# Matching of a target formation energy within a set of crystals that contain cadmium

The task is to identify which of 8 crystals that contain cadmium has a formation energy of −1.04 eV/atom within 0.05 eV/atom. Candidates are calculated one after another with PBE, using VASP.

The table below summarizes the mean atomic mass of each candidate, which does not need to be calculated.

| candidate | structure | mean atomic mass (u) |
|---|---|---|
| MgCd3 | P-6m2 | 90 |
| Tl2Cd2I3Cl3 | P-4m2 | 112 |
| Mg2CdAg3 | P-3m1 | 81 |
| BaSr2CdFe2O6 | Cm | 53 |
| MgCdPb2O4 | Pm | 77 |
| MgZn3Cd8Pd2Pt2 | Fmm2 | 108 |
| MgCd2Co3O6 | P3m1 | 43 |
| MgZnCd4PdPt | Fmm2 | 105 |

The choice of the next candidate was guided by earlier results for crystals that contain cadmium, according to which the formation energy mostly rises with the mean atomic mass.

The first candidate is Mg2CdAg3, for which a formation energy of −0.20 eV/atom is obtained. With the result above the target, MgCd2Co3O6 is selected next for its lower mean atomic mass of 43 u. This yields −1.05 eV/atom. As this value lies within the tolerance of the target, the search among the crystals was concluded with this candidate.